Among 9 crystals that contain lead, we look for a Fermi velocity of 6.149 ×10⁵ m/s. Anything within 0.300 ×10⁵ m/s will do. The Fermi velocity comes from LAK calculations in VASP, done for one candidate after another. The crystal structures were relaxed beforehand, with PBEsol.

Below is the known mean atomic mass of each candidate.

| candidate | structure | mean atomic mass (u) |
|---|---|---|
| MgZnAgPb | F-43m | 101 |
| BaPtPb | P-6m2 | 180 |
| Hg2Pb | P6/mmm | 203 |
| SrPb | Cmcm | 147 |
| BaCdPb2 | Amm2 | 166 |
| NiPbS2 | P-3m1 | 83 |
| HgPbBi2 | P4/mmm | 206 |
| FePbO2 | P4/mmm | 74 |
| ErZnPb | half-Heusler | 147 |

In earlier results for crystals that contain lead, mean atomic mass and Fermi velocity mostly rise together. So we pick candidates by their mean atomic mass.

We begin with Hg2Pb. Its calculated Fermi velocity is 10.746 ×10⁵ m/s. Too high, so the next pick has a lower mean atomic mass. That is SrPb, at 147 u, and it comes out at 4.625 ×10⁵ m/s. A linear estimate gives a mean atomic mass of about 161 u. We choose BaCdPb2, whose mean atomic mass of 166 u is the closest remaining. The calculation gives 6.239 ×10⁵ m/s. So this is the crystal that matches the target of 6.149 ×10⁵ m/s. The search ends.